I am looking for a crystal among 12 crystals that contain rhodium whose linear thermal expansion coefficient at 300 K is 9.9 ×10⁻⁶/K, give or take 0.1 ×10⁻⁶/K. Each candidate is calculated separately with PET-OMAD-S in UPET 0.3.1. The candidates and their shear moduli, taken from earlier calculations, are listed below.

<table>
<tr><th>candidate</th><th>structure</th><th>shear modulus (GPa)</th></tr>
<tr><td>Al3NiRhRu</td><td>P4mm</td><td>100.73</td></tr>
<tr><td>ScRh</td><td>CsCl type</td><td>50.32</td></tr>
<tr><td>Al2CuRh</td><td>Heusler</td><td>45.38</td></tr>
<tr><td>CuRh3</td><td>Cu3Au type</td><td>102.80</td></tr>
<tr><td>ZnAlRh2</td><td>P4/mmm</td><td>96.70</td></tr>
<tr><td>NbRh</td><td>P4/mmm</td><td>75.53</td></tr>
<tr><td>YRh</td><td>CsCl type</td><td>31.45</td></tr>
<tr><td>CaRh2P2</td><td>I4/mmm</td><td>76.16</td></tr>
<tr><td>ScRh3</td><td>Cu3Au type</td><td>82.40</td></tr>
<tr><td>TiRh3</td><td>Cu3Au type</td><td>130.93</td></tr>
<tr><td>PtRh3</td><td>Cu3Au type</td><td>160.25</td></tr>
<tr><td>PdRh3</td><td>Cu3Au type</td><td>131.49</td></tr>
</table>

Earlier results for crystals that contain rhodium show that those with a higher shear modulus mostly have a smaller linear thermal expansion coefficient at 300 K. This relation guides the choice among the candidates.

For YRh, the first candidate, I get 10.7 ×10⁻⁶/K. Since the result is above the target, I picked a crystal with a higher shear modulus: Al2CuRh, at 45.38 GPa. It gives 15.3 ×10⁻⁶/K. With Al2CuRh the result moved away from the target. So shear modulus alone does not settle it, and I continue. Since the result is above the target, I picked a crystal with a higher shear modulus: PdRh3, at 131.49 GPa. It gives 8.5 ×10⁻⁶/K. A linear estimate from the last two results points to a shear modulus near 113.76 GPa. The closest remaining crystal is CuRh3, at 102.80 GPa, which gives 9.6 ×10⁻⁶/K. A straight line through the last two results puts the target at a shear modulus of about 94.98 GPa. Of the remaining candidates, ZnAlRh2 comes nearest (96.70 GPa), and it gives 9.9 ×10⁻⁶/K. The result meets the target value 9.9 ×10⁻⁶/K, so this is the crystal I was looking for.